The question for Al2Ga2Sb3P (Pm) is this: at which biaxial strain in the (001) plane does its mean nearest-neighbour distance come to 2.536 Å, within 0.001 Å? Calculations with PBE+D3 in CP2K will tell us. The only settings at which we can run the calculation are 0, +0.75, +1.5 and +2.25 %.

At +0.75 %, the first calculation gives a value of 2.544 Å. To correct a value that is too high, we use the fact that stretching a crystal usually moves its atoms apart. It points to 0 % as the next setting, for which we find 2.536 Å. Since this is within the tolerance of the target, the search ends at this point.